Screening of crystals of space group P3m1 that contain phosphorus with respect to maximum zone-centre phonon frequency without LO shift

Which of 8 crystals of space group P3m1 that contain phosphorus has a maximum zone-centre phonon frequency without LO shift of 383 cm⁻¹, within 20 cm⁻¹, was determined by calculating the maximum zone-centre phonon frequency without LO shift of the candidates one by one with LDA in GPAW 26.7.0.

Earlier calculations provide the bulk modulus for every candidate. These values are given below.

\begin{tabular}{lr}
\hline
candidate & bulk modulus (GPa) \\
\hline
HfPI & 35.5 \\
ZrPI & 35.2 \\
Al3AsP2 & 85.1 \\
In3SbP2 & 61.1 \\
Al3As2P & 80.5 \\
InBPN & 145.6 \\
Al2PN & 122.9 \\
B2PN & 231.5 \\
\hline
\end{tabular}

Earlier results for crystals of space group P3m1 that contain phosphorus show that those with a higher bulk modulus mostly have a higher maximum zone-centre phonon frequency without LO shift. This trend was used to guide the choice of candidates.

1. For HfPI, the first candidate, the maximum zone-centre phonon frequency without LO shift was calculated as 311 cm⁻¹.
2. As the value was too low, In3SbP2 was taken next because of its higher bulk modulus of 61.1 GPa. A value of 322 cm⁻¹ was obtained.
3. This result is too low, so a crystal with a higher bulk modulus was chosen next: Al3As2P, whose bulk modulus is 80.5 GPa. It gave 433 cm⁻¹.

The search was ended without a match after three runs. From the results obtained and the rule used to guide the search, the wanted crystal would be expected to have a bulk modulus between 61.1 GPa and 80.5 GPa, but none of the untried candidates falls within this interval. The closest value was found for Al3As2P, at 433 cm⁻¹.